**Which of the crystals of two elements has the wanted effective electron mass**

Here is a search problem. Which of these 9 crystals of two elements has an effective electron mass of 0.52 mₑ to within 0.01 mₑ? We answer it with Quantum ESPRESSO 7.5 at the PBEsol level, one candidate after another.

From earlier calculations we already know the band gap of every candidate:

| candidate | structure | band gap (eV) |
|---|---|---|
| SiO2 | P3_221 | 5.74 |
| CdP2 | Pna2_1 | 1.35 |
| GeO2 | C222_1 | 3.44 |
| SiO2 | P4_12_12 | 5.59 |
| SnS2 | Fd-3m | 1.05 |
| BiF3 | Fm-3m | 4.10 |
| ZrO2 | fluorite | 3.33 |
| PdAs2 | C2/c | 0.32 |
| Li2S | antifluorite | 3.21 |

To choose the next candidate, we use a trend from earlier results for crystals of two elements: where the band gap is larger, the effective electron mass is mostly larger too. Starting with SiO2 (P4_12_12), we get 0.54 mₑ. Since the result exceeds the target, the next candidate has a smaller band gap. This is BiF3 (4.10 eV), which gives 0.53 mₑ. That matches the target of 0.52 mₑ, so the search ends with this crystal.